The aim is the biaxial strain in the (0001) plane that brings the minimum direct gap of SbI3 (R-3) to 1.89 eV, within 0.01 eV. Calculations with PBE+D3 in SIESTA answer this. Runs exist for 0, +1, +2 and +3 % and for no other setting.

We start at +1 %, which gives 1.96 eV. The result is above the target. To find the direction, a second run is made at +2 %, which gives 1.92 eV. A straight line through the last two runs reaches the target at about +2.8 %. The nearest available setting, +3 %, gives 1.87 eV. Between the neighbouring settings +2 % and +3 % the result passes the target of 1.89 eV, yet neither run is within tolerance. The nearest result is 1.87 eV, from +3 %. Interpolating linearly gives about +2.6 % for the target.

Below, each run is listed in the order in which it was carried out.

| strain (%) | minimum direct gap (eV) |
|---|---|
| 1 | 1.96 |
| 2 | 1.92 |
| 3 | 1.87 |